# Looking through crystals of three elements for a crystal of the right volume per atom

The task is to pick, from 15 crystals of three elements, a crystal whose volume per atom is 19.296 Å³, within 0.800 Å³. The volume per atom is computed with PBE+D3 in CP2K 2026.2, one candidate after another. For each candidate, the known mean atomic mass is given in the following table.

| candidate | structure | mean atomic mass (u) |
|---|---|---|
| SiGeO4 | Cmmm | 27 |
| BaSnF4 | P4/nmm | 55 |
| SnSeS | P6_3mc | 77 |
| Ca4Te3Se | P-4m2 | 78 |
| AlAgTe2 | Amm2 | 98 |
| BaIF | half-Heusler | 94 |
| Ag2IBr | Imm2 | 106 |
| Si9Ge2C | P3m1 | 34 |
| Al3InP4 | P-43m | 40 |
| CuBiS2 | Amm2 | 84 |
| AlGaBi2 | R3m | 129 |
| Sr2In2O5 | Ima2 | 54 |
| Ga2InP3 | P3m1 | 58 |
| Ga3SbAs2 | I-4m2 | 80 |
| ZnPb3S4 | R-3m | 102 |

In crystals of three elements, the mean atomic mass and volume per atom have tended to move together in earlier results: a higher mean atomic mass mostly means a larger volume per atom. That guides the search.

The first candidate is AlGaBi2, with a volume per atom of 33.063 Å³. That is too high, so the next candidate should have a lower mean atomic mass: SnSeS, with 77 u. It gives 25.234 Å³. From a straight line through the two most recent results, the target should sit at a mean atomic mass of about 38 u. The best match left is Al3InP4 at 40 u, giving 21.774 Å³. Since the result is too high, I moved to a crystal with a lower mean atomic mass, namely SiGeO4 (27 u), which gives 8.853 Å³. A linear estimate based on the last two results points to a mean atomic mass of around 38 u. I took Si9Ge2C, whose mean atomic mass of 34 u is closest, and got 19.212 Å³. This crystal matches the target within tolerance, which ends the search.